The pressure at which the density of Li2CuBi (Heusler) equals 7.99 g/cm³, to within 0.09 g/cm³, is found by calculations in VASP with PBEsol. The set of settings for which results can be obtained is limited to 0, 4, 8, 12 and 16 GPa.

At 8 GPa, the first run yields 8.25 g/cm³. The current result is too high. It is known that pressure raises the density. The search therefore moves to 0 GPa, which yields 7.24 g/cm³. Target bracketed by 0 GPa and 8 GPa. Next run at 4 GPa: 7.79 g/cm³. No setting meets the tolerance. The target 7.99 g/cm³ lies between the results for 4 GPa and 8 GPa, which are neighbours, but neither result is close enough. The closest is 4 GPa, with 7.79 g/cm³. A straight line between the two results reaches the target at about 5.7 GPa.